### Pressure needed for a given mean nearest-neighbour distance in Co4Si3Ge (R3)

We search for the pressure that brings the mean nearest-neighbour distance of Co4Si3Ge (R3) to 2.2897 Å. The tolerance is 0.0020 Å. All runs use LDA in VASP. The runs are limited to 0, 4, 8 and 16 GPa.

We start at 8 GPa. The result is 2.2809 Å. The value so far is too low. We know that pressure usually brings the atoms closer together. This points to 4 GPa as the next setting. It gives 2.2895 Å. This is close enough to the target of 2.2897 Å. The search is complete.